## Ti12Si4BC (P-62m): reaching a target strain normal to the plane by varying the biaxial strain in the (0001) plane

Target: a strain normal to the plane of 1.40 % for Ti12Si4BC (P-62m), within 0.20 %. The biaxial strain in the (0001) plane is varied. Runs use SevenNet-l3i5 in SevenNet. Runs are available only at -1.6, -0.8, +0.8 and +1.6 %.

First run: +0.8 %, giving −0.84 %. So far the value is too low. The search moves to −0.8 % because a crystal that is stretched in a plane usually gets thinner across it. Result: 0.86 %. By a straight line through the last two results, the target lies near −1.31 %. So the next run is at −1.6 %. It gives 1.77 %. Result: no setting found. The target, 1.40 %, sits between the values for the neighbouring settings −1.6 % and −0.8 %. −1.6 % is nearest with 1.77 %. A linear estimate places 1.40 % at about −1.27 %.

Each run from the text above is listed here in the order it was done.

| strain (%) | normal strain (%) |
|---|---|
| 0.8 | −0.84 |
| −0.8 | 0.86 |
| −1.6 | 1.77 |